**Target density of Ga2In3P5 (I-4m2): search over strain along [100] under uniaxial stress**

At which strain along [100] under uniaxial stress does the density of Ga2In3P5 (I-4m2) reach 4.428 g/cm³, within 0.005 g/cm³? This is determined by calculations with PBE in VASP 6.6.1. No settings other than -2.4, -1.2, 0, +1.2 and +2.4 % were considered in the calculations.

The value obtained in the first run, at +1.2 %, is 4.372 g/cm³. The next run used 0 %, which gave 4.398 g/cm³. This setting was chosen on the side indicated by physics, since stretching a crystal usually lowers its density and the preceding value was too low. The target is estimated at about -1.4 % by a straight line through the two latest runs. The nearest setting that can be used is -1.2 %, and it gives 4.426 g/cm³. This value lies within the tolerance, so the search was concluded after three runs.